At which biaxial strain in the (110) plane does the volume per atom of SiO2 (I-42d) come to 14.245 Å³, within 0.080 Å³? Calculations with PET-OMAD-S in UPET answer this. Runs are possible at -4.5, -3, -1.5 and 0 % and at no other setting.

Starting at −1.5 %, the calculation gives 14.823 Å³. The value so far is too high. Since stretching a crystal usually gives it more volume, the next run moves to −4.5 %, which gives 13.999 Å³.

A straight line through the last two runs reaches the target at about −3.6 %. The nearest available setting is −3 %, which gives 14.406 Å³. No available setting meets the tolerance. The target of 14.245 Å³ lies between the results for the neighbouring settings −4.5 % and −3 %, but neither result is close enough. The nearer one is −3 %, at 14.406 Å³. A straight line between the two results reaches 14.245 Å³ at about −3.6 %.